I tried to determine the thickness of a film with (0001) faces at which Al2O3 (R-3c) reaches an electron affinity of 1.807 eV, allowing a deviation of 0.010 eV. All runs were done with PBE in GPAW 26.7.0. My calculations are limited to the settings 6.6, 8.7, 10.9 and 13.1 Å.

For a starting point I chose 6.6 Å. This gave 1.947 eV. Since I had started at one end of the range and the result was too high, I could only move in one direction. I chose 8.7 Å next, and it gave 1.813 eV. That is close enough to the target of 1.807 eV, and the search ended after two runs.